For MgS (rock salt), we look for the pressure at which the volume per atom equals 14.42 Å³ within a tolerance of 0.20 Å³. The answer is found by running PBEsol calculations in the unnamed plane-wave code at several settings. Calculations in this data set can be run only at -2, -1, 0, 0.9, 2.1, 4.5, 9, 15, 22.5 and 30 GPa, and no intermediate settings are available.

Starting at 0 GPa, the value obtained is 17.39 Å³. The value so far was too high, and since pressure lowers the volume per atom, the search moved to 9 GPa, which gave 15.82 Å³. A linear estimate from the last two runs places the target near 17.03 GPa, so the next run is made at the nearest available setting, 15 GPa. It yields 15.07 Å³. From a straight line through the previous two points, the target should lie at about 20.20 GPa. The run at 22.5 GPa, the closest setting available, returns 14.32 Å³. This is within the tolerance of the target, so the search ended here after four runs.

The table below lists every run described above in the order in which it was carried out.

```
pressure (GPa)	volume per atom (Å³)
0	17.39
9	15.82
15	15.07
22.5	14.32
```